Finding the shear strain between [001] and [110] that gives ThO2 (fluorite) the mean nearest-neighbour distance we want

Our goal here is a mean nearest-neighbour distance of 2.448 Å for ThO2 (fluorite), within 0.003 Å. We vary the shear strain between [001] and [110] and calculate each setting with LAK in VASP. We can only run calculations at 0, +1.8, +3.6 and +5.4 %, so those are the settings we have to work with.

At +1.8 %, our first calculation gives 2.430 Å. That lands below the target. To see which way to go, we run a second time at 0 % and get 2.448 Å. Close enough: the result sits within the tolerance, so the search ends here.